The task is to find the biaxial strain in the (001) plane for which the band gap of ZrSiO4 (I-4m2) equals 5.89 eV, allowing 0.01 eV. Runs are done with PBE0@PBE in GPAW 26.7.0. All crystal structures had first been relaxed with PBE. Only -3.6, -2.4, -1.2 and 0 % can be run, and nothing else is available.

At 0 % the result is 5.96 eV. An end setting was used first and its value is too high. Only one side is left to search, and -1.2 % comes next, with 5.89 eV. This is close enough to 5.89 eV, so the search ends here, after two runs.